Calculations with MACE-MPA-0+D3(BJ) in MACE 0.3.16 are used to determine the strain along [001] under uniaxial stress at which the volume per atom of AlP (zinc blende) comes to 20.06 Å³, within a tolerance of 0.01 Å³. In answering it, we can draw only on calculations at -1.5, 0, +1.5 and +3 %, the settings at which runs are possible.

The first run, at 0 %, gives 20.13 Å³. The result up to this point is too high. It is known that stretching a crystal usually gives it more volume, so the setting has to be shifted accordingly, and with −1.5 % the calculation gives 20.06 Å³. This lies within the tolerance of the target, so the search ends here.